GeSb2Te4 (single layer): finding the biaxial strain in its plane that gives a chosen mean nearest-neighbour distance

I looked for the biaxial strain in its plane at which GeSb2Te4 (single layer) has a mean nearest-neighbour distance of 2.978 Å, allowing 0.002 Å either way, and used rSCAN in VASP for every run. Runs can be done at -2, -1, 0, +1 and +2 % and at no other setting.

At 0 %, the first run gave 2.972 Å. The current value is too low. Stretching a crystal usually moves its atoms apart, so I chose +2 % as the next setting. It gave 2.994 Å.

The last two runs put the target at about +0.5 % on a straight line. At +1 %, the nearest available setting, I got 2.983 Å. This search ended without a match. 0 % and +1 % are next to each other among the available settings, and their results enclose 2.978 Å, yet both fall outside the tolerance. I record +1 % as the closest, with 2.983 Å. Interpolating linearly between them puts the target at about +0.5 %.